Question: at which biaxial strain in the (0001) plane does the volume per atom of TiS2 (CdI2 type) reach 18.766 Å³, within 0.090 Å³? I answer it with PBE+D3(BJ) calculations in VASP 6.6.1. I can only run the calculations at -3, -1.5, 0, +1.5 and +3 %.

Run 1, at 0 %, gives 17.927 Å³. The value so far is too low. Since stretching a crystal usually gives it more volume, I moved to +3 %, which gives 18.803 Å³.

That is inside the tolerance, and I need no further runs. For exactly 18.766 Å³, interpolation between the runs gives a setting of about +2.87 %.